## Search of films with (101) faces that contain silicon for a crystal of given surface energy

Using PBE in VASP, I calculate the surface energy of one candidate at a time, looking among 9 films with (101) faces that contain silicon for a value of 2.43 J/m² within 0.04 J/m². I start from the mean nearest-neighbour distances of the candidates, which earlier calculations provide:

| candidate | crystal structure | film | mean nearest-neighbour distance (Å) |
|---|---|---|---|
| CoIrSi4(101) | P4/mmm | 9.6 Å | 2.3291 |
| CoNiSi4(101) | P4/mmm | 12.4 Å | 2.3049 |
| TaSi2(101) | I4/mmm | 9.1 Å | 2.6046 |
| LaMn2Si2(101) | I4/mmm | 11.3 Å | 2.5002 |
| EuCo2Si2(101) | I4/mmm | 10.9 Å | 2.3767 |
| Ta2Si(101) | I4/mcm | 3.9 Å | 2.5966 |
| WSi2(101) | I4/mmm | 6.0 Å | 2.5542 |
| Pt2Si(101) | I4/mmm | 9.8 Å | 2.4191 |
| NiRuSi4(101) | P4/mmm | 9.6 Å | 2.3503 |

Among films with (101) faces that contain silicon, a larger mean nearest-neighbour distance has mostly gone with a higher surface energy in earlier results. This guides which candidate I try next. I start with CoNiSi4(101), which gives 1.31 J/m². The result is below the target. Next is Ta2Si(101), whose mean nearest-neighbour distance is larger at 2.5966 Å. It gives 2.42 J/m². This crystal fits the requirement. Search complete.